Which thickness of a film with (100) faces gives TiAg (P4/nmm) a density of states near the Fermi level of 0.83 states/eV per atom, within 0.03 states/eV per atom? Runs with optB86b-vdW in VASP settle it. The crystal structures were relaxed beforehand with LDA. The available settings are 4.3, 5.7, 7.1 and 8.5 Å, and no others can be run.

A run at 4.3 Å yields 1.34 states/eV per atom. Starting at the extreme setting left a value that is too high. Every remaining setting lies on one side. The next run uses 5.7 Å and gives 1.10 states/eV per atom. Still short of the target after a step in the right direction. At 7.1 Å the result is 0.92 states/eV per atom. The direction holds, so the next run continues to 8.5 Å. It gives 0.84 states/eV per atom. This is within the tolerance of the target, so the search ends.